At what share of Ti replaced by Ni does the lattice parameter a of Ti (hcp) reach 2.81 Å, within 0.02 Å? Calculations with MEAM in LAMMPS answer this. The choice of setting is limited to 0, 25, 62.5 and 100 %.

The first calculation is done at 100 %. It gives 2.49 Å. An extreme setting was tried first. The value it gave was too low. Only one direction is left open. With 25 %, the value is 2.81 Å. This is within the tolerance of the target. The search ends.